**Target mean nearest-neighbour distance of Bi4Te3 (C2/m): determination of the share of Te replaced by Se**

Target: a mean nearest-neighbour distance of 2.9751 Å for Bi4Te3 (C2/m), within 0.0060 Å, set by share of Te replaced by Se. Runs use PBE+D3(BJ) in VASP 6.6.1. Calculations are available only at 0, 16.7, 66.7, 83.3 and 100 %.

Starting at 66.7 % gives 2.9926 Å. Too high. One run gives no direction, so a second is made at 16.7 %: 3.0814 Å. The last two runs, joined by a straight line, reach the target at about 77 %. The run at 83.3 %, the nearest setting, yields 2.9731 Å. The result is within the tolerance, so the search stops here, after three runs.